The question here is at which pressure the mean nearest-neighbour distance of AlAuO2 (R-3m) comes within 0.001 Å of 2.109 Å. I answered it with SevenNet-l3i5 calculations in SevenNet 0.13.0. My runs can be set up at 0, 1.5, 3 and 6 GPa and nowhere else.

At 0 GPa, the first run gives 2.120 Å. So far the value is too high. Since pressure usually brings the atoms closer together, I moved to 3 GPa, which gives 2.110 Å. The result meets the target of 2.109 Å within the tolerance, so the search ends after two runs.